The question here concerns BaGa4Cu3 (P4/mmm): what biaxial strain in the (001) plane brings its mean nearest-neighbour distance to 2.6817 Å, give or take 0.0009 Å? Calculations with PBE, carried out in VASP 6.6.1, provide the answer. For this question we are restricted to runs at 0, +0.5, +1 and +1.5 %.

We begin at 0 %, where the calculation yields 2.6691 Å.

The result up to this point is too low. It is known that stretching a crystal usually moves its atoms apart, so the setting has to be shifted accordingly, and with +1 % the calculation gives 2.6820 Å.

Since this is within the tolerance, no further runs are needed, and the search ends after two runs.